For Zr2Ge2SnC (I-4m2), the biaxial strain in the (001) plane giving a volume per atom of 24.143 Å³ within 0.030 Å³ is located with LAK calculations in VASP. Results can be obtained at -4.5, -3, -1.5 and 0 % and at no intermediate or additional settings.

The first run, at 0 %, gives 24.790 Å³. It is known that stretching a crystal usually gives it more volume. With the current value too high, -1.5 % was therefore chosen next, and 24.508 Å³ was obtained.

A linear estimate from the last two runs puts the target near -3.4 %. At -3 %, the closest setting available, 24.310 Å³ is obtained. Linear estimation from the last two runs gives about -4.3 %. The run is made at -4.5 %, the closest available, with the result 24.125 Å³. This is within the tolerance, and the search ends.